## Screening crystals of space group Pm-3m that contain nitrogen for a target shear modulus

The question here is which of 11 crystals of space group Pm-3m that contain nitrogen has a shear modulus of 44.0 GPa, within 5.0 GPa, where the shear modulus is calculated with PET-OMat-S in UPET one candidate at a time.

We start from the formation energy of each candidate, which earlier calculations provide, as shown in the following table.

| candidate | formation energy (eV/atom) |
|---|---|
| Zr4C3N | −1.19 |
| Ti4C3N | −1.13 |
| Hf3InN4 | −1.17 |
| La3InN | −0.91 |
| Ni3NCl3 | 0.06 |
| LuSc3N | −0.56 |
| Hf4CN3 | −1.64 |
| Hf4C3N | −1.27 |
| Cr3CuN | −0.11 |
| Hf3VN4 | −1.60 |
| NbSi3N4 | 0.17 |

Since earlier results for crystals of space group Pm-3m that contain nitrogen show that those with a higher formation energy mostly have a lower shear modulus, we let the formation energy guide which candidate comes next. Starting with Hf4CN3, the shear modulus is 158.3 GPa. Because the result is too high, we choose LuSc3N next, whose formation energy of −0.56 eV/atom is higher. Its value is 24.2 GPa. A linear estimate based on the last two results points to a formation energy of about −0.72 eV/atom. Among the candidates still open, La3InN (−0.91 eV/atom) is nearest, giving 40.6 GPa. That does it: La3InN comes out at 40.6 GPa, within the tolerance of the target, after three runs altogether.